To find a crystal among 11 crystals of four elements with a band gap of 5.089 eV, within 0.200 eV, the candidates were calculated one by one with PBEsol0, using VASP. Before these calculations, the structures had been relaxed using PBE. The following table lists the known mean atomic mass of each candidate.

| candidate | mean atomic mass (u) |
|---|---|
| CdHgSeS (P3m1) | 106.01 |
| SnPb2SeS2 (I4mm) | 112.70 |
| Sr2HfSnO6 (I4/m) | 56.84 |
| Li2WSnO6 (R3) | 41.24 |
| SrMgTi2O6 (I4mm) | 30.37 |
| ScAlIn2N4 (Pmmm) | 44.70 |
| Zr2HfTiO8 (P-42m) | 44.73 |
| ZrTi2Si3O12 (P1) | 25.73 |
| Li8GePbO8 (Amm2) | 25.74 |
| LaCuPCl (R3m) | 67.22 |
| YScAlN3 (I4mm) | 33.81 |

For crystals of four elements, a higher mean atomic mass had mostly coincided with a smaller band gap in earlier results, so candidates were selected with this in mind.

1. First, YScAlN3 was calculated, with a result of 2.142 eV.
2. This was too low, so a crystal with a lower mean atomic mass was tried next: ZrTi2Si3O12, with a mean atomic mass of 25.73 u. It gave 6.485 eV.
3. The last two results, joined by a straight line, pointed to a mean atomic mass of about 28.33 u. The nearest remaining candidate, SrMgTi2O6 with 30.37 u, gave 4.963 eV.

With this result the crystal being looked for had been found, after three runs.